Crystals of space group Pmn2_1: looking for a chosen formation energy

The question now is which of 11 crystals of space group Pmn2_1 has a formation energy of -0.84 eV/atom, to within 0.04 eV/atom. I calculate the formation energy with PBE+U in VASP, one candidate at a time.

The table below lists the volume per atom of every candidate, taken from earlier calculations.

```
candidate,volume per atom (Å³)
LiVCrO5,12.51
Na3Li2FeO4,12.22
NaVCrO5,13.31
KNbCr3O9,12.89
Fe3SiO5,11.46
VAg5O4,16.16
YV2AgO6,11.35
KVCrO5,15.45
CaYMn2O6,11.20
Li2FeSiO4,10.67
Na3Li2CoO4,11.96
```

Earlier results tell me that, for crystals of space group Pmn2_1, the formation energy mostly follows the volume per atom. This guides which candidate I try next.

To begin, I calculate YV2AgO6 and obtain a formation energy of -2.48 eV/atom.

The value falls short, so I look for a larger volume per atom and pick KVCrO5, at 15.45 Å³. Its result is -2.18 eV/atom.

The result is too low. The next candidate should have a larger volume per atom, so I take VAg5O4, with 16.16 Å³, and obtain -0.87 eV/atom.

That meets the target -0.84 eV/atom within the tolerance, so the search ends with this crystal.